The question is at which strain along [001] under uniaxial stress the uniaxial stress of CdSe (zinc blende) reaches 0.369 GPa, within 0.070 GPa. I answered it with PBE calculations in VASP. For reference, the setup only allows runs at -3, -1.5, +1.5 and +3 %.

First run: -1.5 %, giving -0.353 GPa.

The current value is too low, and more stretching needs more tensile stress. That makes +3 % the sensible next step. It gave 0.805 GPa.

A straight line through the last two runs hits the target at about +1.3 %. The nearest setting available is +1.5 %, which gives 0.386 GPa.

That's within the tolerance, so the search is done.

For reference, this table lists every run from above in the order they were done.

| strain (%) | uniaxial stress (GPa) |
|---|---|
| -1.5 | -0.353 |
| 3 | 0.805 |
| 1.5 | 0.386 |